Here the question is at which biaxial strain in the (0001) plane the mean nearest-neighbour distance of CaLiAlF6 (P-31c) comes to 1.8826 Å (within 0.0007 Å). Calculations with PBEsol in VASP provide the answer. Runs are available at -1.5, -0.75, 0, +0.75 and +1.5 % and at no other settings.

At 0 %, the starting point, the result is 1.8880 Å. The value so far is too high. Since stretching a crystal usually moves its atoms apart, the next run moved to -0.75 %, which gave 1.8847 Å. The linear estimate based on the last two runs is about -1.23 %. Running at -1.5 %, the nearest setting on offer, gives 1.8814 Å. The search ends without a match. Settings -1.5 % and -0.75 % are neighbours, and their results bracket the target of 1.8826 Å without either falling within the tolerance. The closest is -1.5 %, with 1.8814 Å. Interpolating linearly between them puts the target at roughly -1.23 %.